Among 13 crystals that contain vanadium, we want one whose formation energy is -0.530 eV/atom, within 0.040 eV/atom. The formation energy comes from PBE calculations in GPAW 26.7.0, one crystal at a time. We already know the volume per atom of every candidate from earlier calculations:

| candidate | volume per atom (Å³) |
|---|---|
| Ba2ZrVO6 (P4/mmm) | 13.8 |
| Ta2V2Si7Ge (Imm2) | 14.2 |
| V2CN (P4/mmm) | 8.9 |
| VWSb2 (P-6m2) | 19.5 |
| Li2VTe2 (P-4m2) | 26.7 |
| TaVTe4Se4 (P2) | 26.0 |
| HfV (WC type) | 18.7 |
| VInC2 (P6_3mc) | 14.2 |
| ZrTaVSi6 (P2) | 14.8 |
| TaV (P2_1/m) | 16.1 |
| TiV2C3 (P-3m1) | 9.4 |
| VCo2Pb (Heusler) | 14.4 |
| VCoSi (half-Heusler) | 13.3 |

Earlier results for crystals that contain vanadium show a pattern. Those with a larger volume per atom mostly have a higher formation energy. This guides our choice.

We start with ZrTaVSi6. Its formation energy comes out as -0.469 eV/atom. The result is too high, so we go to a smaller volume per atom. The next candidate is VCo2Pb (volume per atom 14.4 Å³). We get 0.275 eV/atom. VCo2Pb gives a result further from the target. This contradicts the rule of thumb. Other things besides the volume per atom matter. We keep searching. With the value above the target, TiV2C3 is chosen for its smaller volume per atom of 9.4 Å³. It yields -0.609 eV/atom. This falls short. We try VCoSi, with a larger volume per atom of 13.3 Å³. It gives -0.554 eV/atom. So this crystal is the one we wanted. We stop.